A search over the biaxial strain in the (001) plane for a target isotopically pure lattice thermal conductivity at 300 K of Mg3BN3 (P4/mmm)

We seek the biaxial strain in the (001) plane at which Mg3BN3 (P4/mmm) has an isotopically pure lattice thermal conductivity at 300 K of 29 W/(m K). A deviation of 1 W/(m K) is accepted. The isotopically pure lattice thermal conductivity at 300 K is calculated with r2SCAN, using VASP 6.6.1. Only the settings -3, -2, -1 and 0 % can be computed. Values between them are not available.

The first setting is 0 %. It gives 18 W/(m K). The value from the first run is too low. That run used the outermost setting, so nothing lies further in that direction. We therefore turn to -1 %, and obtain 22 W/(m K). A straight line through the last two runs reaches the target at about -2.8 %. The nearest available setting is -3 %. It gives 29 W/(m K). This lies within the tolerance of the target, so the search ends.